At which biaxial strain in the (001) plane does the band gap of SiC (zinc blende) come to 1.06 eV, within a tolerance of 0.02 eV? Calculations with PBE, carried out in VASP 6.6.1, are used to answer this. Runs were possible at -3, -2, -1 and 0 % only, and the discussion below is confined to these settings.

Beginning at 0 %, the first run returns 1.37 eV. An extreme setting was chosen for the first run, and the result exceeds the target. Consequently the search is confined to one side of the range. The next run, at −2 %, returns 1.17 eV. From the last two runs, a linear estimate gives about −3.1 %. Of the available settings, −3 % lies closest, and it yields 1.06 eV. With this result, the target of 1.06 eV is met within the tolerance, and the search concludes after three runs.